Among 11 crystals of three elements, one with a minimum direct gap within 0.100 eV of 0.846 eV is sought. Calculations are performed with LDA in GPAW 26.7.0 for a single candidate at a time. The mean nearest-neighbour distance of each candidate is known from earlier calculations and is listed below.

```
candidate  structure  mean nearest-neighbour distance (Å)
Hf2CN4         P-3m1                                 1.70
ZnAl2Te4         I-4                                 2.61
AlTlSe2       I4/mcm                                 2.59
Mg3CdO4        Pm-3m                                 2.17
WSnO5           I4mm                                 1.83
ScPO4       I4_1/amd                                 1.64
AlBN2            R3m                                 1.63
ZnIn2Te4         I-4                                 2.66
Al4AsP3        P-43m                                 2.37
AlPS4           P222                                 2.09
CaMoO4        I4_1/a                                 1.86
```

In earlier results for crystals of three elements, the crystals with a larger mean nearest-neighbour distance mostly have a smaller minimum direct gap. The search makes use of this. AlPS4 is calculated first. Its minimum direct gap is 2.458 eV. This is too high, so a crystal with a larger mean nearest-neighbour distance is taken next. The choice is ZnAl2Te4, with a mean nearest-neighbour distance of 2.61 Å, and it gives 1.666 eV. Since the result is too high, the search moves to a larger mean nearest-neighbour distance. The candidate ZnIn2Te4, whose mean nearest-neighbour distance is 2.66 Å, gives 0.856 eV. This result matches the target within the tolerance, so the crystal is the one being looked for. The search required three runs.